Goal: a formation energy of -2.948 eV/atom, within 0.100 eV/atom, among 11 crystals that contain germanium. The formation energy comes from LDA calculations in VASP 6.6.1, one candidate at a time.

The following table shows the volume per atom of the candidates, as obtained in earlier calculations.

| candidate | structure | volume per atom (Å³) |
|---|---|---|
| HfGeO4 | I-4m2 | 11.970 |
| Mn3Pd3SiGe2 | P-62m | 13.671 |
| GeSb | P4/mmm | 24.027 |
| GeSn4C | Imm2 | 25.114 |
| W2MoSi3Ge3 | C2 | 13.897 |
| Ge9C | R3m | 20.134 |
| TiPtGe | half-Heusler | 16.963 |
| HfGeO4 | I4_1/amd | 11.399 |
| Cr3Ge2 | P-6m2 | 13.217 |
| ZrNiGe2 | P4/nmm | 15.535 |
| Al3Ni4Ge | Im-3m | 11.498 |

For crystals that contain germanium, those whose volume per atom is larger have mostly had a formation energy that is higher as well, according to earlier results. That guides which candidate comes next.

Mn3Pd3SiGe2 is calculated first and gives -0.250 eV/atom.

Since the value is too high, a smaller volume per atom is needed. Al3Ni4Ge has 11.498 Å³ and gives -0.587 eV/atom.

The result is above the target. I turn to a crystal with a smaller volume per atom, HfGeO4 (I4_1/amd) (11.399 Å³), which gives -2.972 eV/atom.

So this is the crystal that fits the target of -2.948 eV/atom. The search ends after three runs.